# Finding the pressure that gives BaHf2PbO6 (P4/mmm) a desired volume per atom

At which pressure does the volume per atom of BaHf2PbO6 (P4/mmm) come to 13.699 Å³, within a tolerance of 0.030 Å³? To answer this, a series of r2SCAN+rVV10 calculations was run in the unnamed plane-wave code. Calculations are available only at 0, 2.5, 5 and 7.5 GPa, so the answer can be given only in terms of these settings.

Starting at 0 GPa, the first run returns 14.220 Å³. It is established that pressure lowers the volume per atom. As the value found up to this point is too high, the search continued at 5 GPa, where the calculation gave 13.851 Å³. A linear estimate from the two latest runs gives about 7.1 GPa for the target, and the nearest available setting, 7.5 GPa, produces 13.683 Å³. The result is thus within the tolerance, which concludes the search after three runs.